Calculations with MACE-MPA-0 in MACE are run on one candidate at a time to find which of 11 crystals that contain aluminium has a bulk modulus of 158.3 GPa, within 6.0 GPa. Earlier calculations supply the volume per atom of the candidates, and the table below gathers these values.

| candidate | structure | volume per atom (Å³) |
|---|---|---|
| Al3AsP2O12 | C2 | 14.255 |
| TaNbAl6 | Cmmm | 15.333 |
| Al2GaInS6 | P-3m1 | 20.135 |
| AlGa7Pt4 | P-43m | 17.981 |
| Al2CO | I-42d | 11.477 |
| Al8Co4Ni2PtRh | I4/mmm | 12.285 |
| Al7Ni3 | Im-3m | 14.684 |
| ScAlO3 | R3c | 10.020 |
| Li2AlInTe4 | I-4 | 31.956 |
| La2AlPt4Si2Ge | P4mm | 19.225 |
| Al2In3As5 | Imm2 | 26.935 |

In earlier results for crystals that contain aluminium, a lower bulk modulus mostly appears together with a larger volume per atom, and the search used this relation to decide which candidates to calculate.

The search starts with Al3AsP2O12, whose bulk modulus comes out at 24.2 GPa.

To bring the value up, the search turns to ScAlO3, which has a smaller volume per atom of 10.020 Å³. Its result is 179.7 GPa.

A straight line through the last two results puts the target at a volume per atom of about 10.603 Å³. Of the candidates left, Al2CO comes closest, with 11.477 Å³, and gives 155.1 GPa.

With this the search ended, since this crystal meets the target of 158.3 GPa, after three runs in total.